Which of 10 crystals that contain zinc has a band gap of 0.4 eV, within 0.1 eV? The band gap is calculated with r2SCAN in GPAW, one candidate at a time. Each candidate comes with a known mean atomic mass, listed below.

```
candidate        structure  mean atomic mass (u)
Zn3Cd3Te5S            P3m1                 100.3
MgZn3Cd2O6              Cm                  45.1
MgZn2S3               Imm2                  41.9
ZnCr4CoO8            F-43m                  32.9
MgZn2CdS4               Cm                  49.5
ZnBe5Cd3Hg3S12        P31m                  59.8
Mg5ZnO6              P-6m2                  23.6
Zn4Te3Se               R3m                  90.4
Sc2ZnSi             P4/mmm                  45.8
ZnGeSbP         I2_12_12_1                  72.7
```

Earlier results for crystals that contain zinc show that those with a higher mean atomic mass mostly have lower values of band gap. This guides the choice.

First comes ZnBe5Cd3Hg3S12, which gives 1.2 eV.

This is above the target. A candidate with a higher mean atomic mass should help, and ZnGeSbP has one, at 72.7 u. Its result is 0.4 eV.

That meets the target of 0.4 eV, and the search stops after two runs.